### Finding a crystal of the desired ionisation energy among films that contain selenium

The search covered 14 films that contain selenium, and the aim was an ionisation energy of 5.95 eV, within 0.05 eV. The ionisation energy was obtained for each candidate in turn with PBEsol in the unnamed plane-wave code. Values of the band gap, known for each candidate from earlier work, are given in the table below.

```
candidate	crystal structure	film	band gap (eV)
Cd5Te3Se2(100)	I-4m2	9.0 Å	1.2
ZnInAsSe(11-20)	R3m	8.3 Å	1.3
MgZnSe2(11-20)	R3m	12.2 Å	2.1
PdSeS(010)	Pca2_1	5.7 Å	0.8
Cd3SeS2(11-20)	P-3m1	3.9 Å	1.0
Ge2SnTe2Se(010)	Cm	10.4 Å	0.4
InCuSe2(110)	I-42d	4.1 Å	1.3
ZnGaAgSe3(010)	Cm	10.0 Å	1.3
ZnHg3Te2Se2(010)	Cm	6.6 Å	0.9
InHgPSe(11-20)	R3m	10.5 Å	0.8
HfCu2Se3(110)	C2/m	7.5 Å	1.0
Sr5TeSe4(100)	I4/m	14.9 Å	1.9
Mg2Zn3TeSe4(11-20)	R3m	6.2 Å	2.1
Be4CdSe2S3(11-20)	R3m	7.2 Å	2.7
```

In choosing among the candidates, use was made of earlier results for films that contain selenium: those with a larger band gap had mostly shown a higher ionisation energy.

The search began with PdSeS(010), which gave 5.30 eV.

The value lay below the target. The next candidate therefore had a larger band gap: MgZnSe2(11-20), with 2.1 eV, which gave 5.93 eV.

This crystal was therefore the one sought, and the search ended after two runs.